**Biaxial strain in the (001) plane needed to reach a target density in GaIn2P3 (I-4m2)**

Using r2SCAN in VASP, we determine at which biaxial strain in the (001) plane the density of GaIn2P3 (I-4m2) comes to 4.660 g/cm³, within 0.007 g/cm³. Keep in mind that runs exist only for -3, -2, -1 and 0 %, so the answer must be one of these settings.

We begin at 0 %, where the calculation gives 4.559 g/cm³.
The value so far is too low. Since stretching a crystal usually lowers its density, the next setting to try is -2 %, which gives 4.656 g/cm³.
That result is close enough to the target of 4.660 g/cm³, and no further runs are needed.